### Adjusting pressure to reach a chosen change in volume per atom in CsF (rock salt)

This workflow looks for the pressure that brings the change in volume per atom of CsF (rock salt) to -8.4 %, allowing a deviation of 0.4 %, and answers the question with SevenNet-0 calculations in SevenNet. Runs are possible only at the following settings: 1, 2, 3 and 4 GPa.

Starting at 4 GPa, the workflow obtains -13.6 %.

With the starting setting at the edge of what is available and its result below the target, the search can only proceed in one direction. It moves to 3 GPa, where the calculation returns -11.3 %.

Drawing a straight line through the two most recent results puts the target near 1.7 GPa, so the next run uses the closest available setting, 2 GPa, and obtains -8.4 %.

The result is within the tolerance, so the workflow accepts it and stops the search.